In this exercise, we search 13 films with (100) faces for one with a minimum direct gap of 1.256 eV, to within 0.100 eV. Each candidate is calculated separately with PBE in VASP. For each candidate, the mean nearest-neighbour distance is known from earlier calculations, as shown in the table.

| candidate | crystal structure | film | mean nearest-neighbour distance (Å) |
|---|---|---|---|
| Al2GaSb2As(100) | Imm2 | 10.7 Å | 2.545 |
| ZnHg4Te5(100) | I-4m2 | 7.0 Å | 2.778 |
| In3Sb2As(100) | I-4m2 | 6.9 Å | 2.779 |
| Sc4InN5(100) | I4/m | 3.6 Å | 2.118 |
| CdSb2(100) | Pna2_1 | 11.3 Å | 2.830 |
| CdSnO3(100) | C2/m | 11.6 Å | 2.102 |
| SnO2(100) | Pbcn | 4.8 Å | 2.002 |
| CsClO3(100) | Pmn2_1 | 16.4 Å | 1.850 |
| MgSiN2(100) | Pna2_1 | 13.3 Å | 1.799 |
| Ga3Sb2P(100) | I-4m2 | 8.5 Å | 2.527 |
| GaIn2AsP2(100) | Imm2 | 6.2 Å | 2.461 |
| SrZrO3(100) | Pnma | 5.9 Å | 2.096 |
| Ga2In3As4P(100) | Imm2 | 4.2 Å | 2.501 |

Earlier results tell us something useful here: among films with (100) faces, the minimum direct gap is mostly smaller when the mean nearest-neighbour distance is larger. The choice of candidates follows this trend. For In3Sb2As(100), our first candidate, the calculation gives 0.574 eV. That is too low, so the next candidate should have a smaller mean nearest-neighbour distance: Al2GaSb2As(100), with 2.545 Å. It gives 1.069 eV. Fitting a straight line through the last two results, the target lies near a mean nearest-neighbour distance of 2.457 Å. So we try GaIn2AsP2(100), with a mean nearest-neighbour distance of 2.461 Å, and obtain 1.026 eV. The result for GaIn2AsP2(100) moved away from the target, against the rule of thumb. So the mean nearest-neighbour distance is not all that counts. We continue the search. We need a higher result, which points to a smaller mean nearest-neighbour distance. Sc4InN5(100), with 2.118 Å, gives 0.893 eV. With Sc4InN5(100), the result moved the wrong way. The rule of thumb does not always hold, so other things besides the mean nearest-neighbour distance matter. The search continues. Since we are below the target, we move to a smaller mean nearest-neighbour distance and try SnO2(100), with a mean nearest-neighbour distance of 2.002 Å. This gives 1.354 eV. That meets the target of 1.256 eV within the tolerance, so this is the crystal we wanted.